**Which of the crystals of space group F-43m has the wanted degree of spin polarisation near the Fermi level?**

Here we search among 14 crystals of space group F-43m for one with a degree of spin polarisation near the Fermi level of 24 %, within 4 %. Each candidate is calculated in turn with PBE in VASP. Before starting, we gather the mean nearest-neighbour distances of the candidates from earlier calculations, as shown in the table below.

```json
[
  {"candidate": "CoNi2Sn", "mean nearest-neighbour distance (Å)": 2.5718},
  {"candidate": "K2ZrNiO4", "mean nearest-neighbour distance (Å)": 2.3497},
  {"candidate": "GdAgHgPt", "mean nearest-neighbour distance (Å)": 3.0192},
  {"candidate": "LaSmCrGa6", "mean nearest-neighbour distance (Å)": 2.6796},
  {"candidate": "MnGaCuPt", "mean nearest-neighbour distance (Å)": 2.6435},
  {"candidate": "MnNiGeSn", "mean nearest-neighbour distance (Å)": 2.8009},
  {"candidate": "LaLuCrGa6", "mean nearest-neighbour distance (Å)": 2.6521},
  {"candidate": "TiAlCo4", "mean nearest-neighbour distance (Å)": 2.4694},
  {"candidate": "Co2AgSn", "mean nearest-neighbour distance (Å)": 2.7033},
  {"candidate": "GaFeNiPt", "mean nearest-neighbour distance (Å)": 2.5962},
  {"candidate": "BaSrDyNbO6", "mean nearest-neighbour distance (Å)": 2.2237},
  {"candidate": "GdMgHgPt", "mean nearest-neighbour distance (Å)": 3.0303},
  {"candidate": "TaAlCo4", "mean nearest-neighbour distance (Å)": 2.4656},
  {"candidate": "Nb2AlCo", "mean nearest-neighbour distance (Å)": 2.7226}
]
```

To choose the next candidate, we rely on a trend seen in earlier results for crystals of space group F-43m: a larger mean nearest-neighbour distance mostly comes with a lower degree of spin polarisation near the Fermi level.

We start with K2ZrNiO4, which gives 95 %. The result is above the target, so we pick a crystal with a larger mean nearest-neighbour distance. MnNiGeSn, at 2.8009 Å, gives 22 %. With this result inside the tolerance, the search has found its crystal after two runs.